The density of states near the Fermi level of TiRu (CsCl type) as a function of thickness of a film with (110) faces, and where it hits the target

Target: a density of states near the Fermi level of 0.650 states/eV per atom for TiRu (CsCl type), with a tolerance of 0.002 states/eV per atom. The setting to vary is the thickness of a film with (110) faces, and the calculations use r2SCAN in VASP 6.6.1. Structural relaxation was done beforehand, with PBE. The settings available for the runs are 4.4, 6.5, 8.7 and 10.9 Å, and no others.

At 10.9 Å, the first result is 0.640 states/eV per atom. The value from the first run, made at the extreme setting, is too low. With only one direction left, we take 6.5 Å next. The result is 0.656 states/eV per atom. With 6.5 Å and 10.9 Å on either side of the target, we try 8.7 Å in between and get 0.651 states/eV per atom. This meets the target of 0.650 states/eV per atom within the tolerance. The search is complete.